The question is this. At which biaxial strain in the (0001) plane does the density of WSe2 (P6_3/mmc) reach 9.207 g/cm³, within 0.030 g/cm³? Calculations with PBE+D3(BJ) in VASP will answer it. The choice of setting is limited. A run can be made at -2, -1, 0, +1 and +2 % only.

We begin at 0 %. The result is 9.522 g/cm³. So far the result is too high. It is known that stretching a crystal usually lowers its density. The search therefore moves to +2 %. The value there is 9.221 g/cm³. The result is close enough to 9.207 g/cm³. The search is complete after two runs.